## Finding the biaxial strain in its plane at which WMoS4 (single layer) reaches a set mean nearest-neighbour distance

This search concerns WMoS4 (single layer): which biaxial strain in its plane gives a mean nearest-neighbour distance of 2.366 Å, within 0.003 Å? Each run is a Stillinger-Weber calculation in LAMMPS 22 Jul 2025. Only the settings -1.5, 0, +1.5 and +3 % are available, so the search is limited to these values.

We start at 0 % and get 2.384 Å. The current value is too high. From physics, stretching a crystal usually moves its atoms apart. That points us to -1.5 %, and the run gives 2.364 Å. This is within the tolerance, so the search ends here. The runs, interpolated, would give exactly 2.366 Å at about -1.35 %.